Which share of Rh replaced by Co gives HfRh3Ir3As4 (Amm2) a density of 12.792 g/cm³, within 0.003 g/cm³? To find out, we ran PBE calculations in VASP at several settings. The calculations are restricted to the following settings: 0, 33.3, 66.7 and 100 %.

A first calculation at 0 % gives a value of 12.986 g/cm³.

The starting setting was at one end of the range, and the value it produced is too high. This leaves only settings on one side to try. We therefore continue with 33.3 %, which yields 12.881 g/cm³.

Based on a linear estimate through the last two runs, the target should lie at about 62 %. At 66.7 %, the nearest available setting, the result is 12.792 g/cm³.

The result is close enough to the target of 12.792 g/cm³, and the search stops after three runs.